In this example we search 12 crystals that contain phosphorus for one with a transverse speed of sound of 1.906 km/s, within 0.070 km/s. Each candidate's transverse speed of sound is calculated in turn with PET-OMAD-S+D3(BJ) in UPET.

The table below lists the mean atomic mass of each candidate, which is already known.

```json
[
  {"candidate": "In4As3P", "structure": "Amm2", "mean atomic mass (u)": 89},
  {"candidate": "Al2Ga4PN5", "structure": "C2", "mean atomic mass (u)": 36},
  {"candidate": "BiPS4", "structure": "I-4", "mean atomic mass (u)": 61},
  {"candidate": "Al6GaAs6P", "structure": "Imm2", "mean atomic mass (u)": 51},
  {"candidate": "Al4AsP3", "structure": "P-43m", "mean atomic mass (u)": 34},
  {"candidate": "In6SbAs3P2", "structure": "P31m", "mean atomic mass (u)": 91},
  {"candidate": "ScGa2In3P6", "structure": "Cm", "mean atomic mass (u)": 60},
  {"candidate": "Al3In5P4N4", "structure": "P3m1", "mean atomic mass (u)": 52},
  {"candidate": "SrCaPBr", "structure": "P4/mmm", "mean atomic mass (u)": 60},
  {"candidate": "CaMgPb2P4", "structure": "I-4", "mean atomic mass (u)": 75},
  {"candidate": "Li2BiPO6", "structure": "R3", "mean atomic mass (u)": 35},
  {"candidate": "Al4As3P", "structure": "Amm2", "mean atomic mass (u)": 45}
]
```

In earlier results for crystals that contain phosphorus, the mean atomic mass and the transverse speed of sound mostly move in opposite directions, with a higher mean atomic mass going with a lower transverse speed of sound. This tells us which candidate to pick. The search starts with Al6GaAs6P, for which we obtain 3.094 km/s. Too high. Following the rule of thumb, we move to a higher mean atomic mass and try CaMgPb2P4 (75 u), which gives 1.425 km/s. Since the value is too low, we look for a lower mean atomic mass. BiPS4 has 61 u, and its result is 1.945 km/s. That is close enough to the target of 1.906 km/s, so the search ends with this crystal.